We determine the biaxial strain in the (0001) plane at which the strain normal to the plane of Ge3C (P3m1) reaches 0.7 % to within 0.1 %, using PBE calculations performed with VASP 6.6.1. The available runs are restricted to settings of -1.6, -0.8, +0.8 and +1.6 %.

At +1.6 %, the first result is -0.5 %.

The value obtained so far is too low. Since a crystal that is stretched in a plane usually gets thinner across it, the next run used -0.8 %, which gave 0.3 %.

A linear estimate from the last two runs gives about -2.00 %. The nearest setting that can be used is -1.6 %, yielding 0.7 %.

This value lies within the tolerance, and the search therefore ends after three runs.